The question considered is which share of Zr replaced by Pt brings the electron affinity of Zr3Se2S4 (single layer) to 4.67 eV, with a tolerance of 0.04 eV. It is answered by LDA calculations in SIESTA. The geometries used here were obtained from an earlier relaxation with r2SCAN. The search is restricted to the computed settings, namely 0, 33.3, 66.7 and 100 %.

The first run, at 66.7 %, gives 4.94 eV.

This is above the target. Since one run does not show which direction to take, a second run is made at 100 %, giving 4.66 eV.

The search therefore ends, having required two runs in total.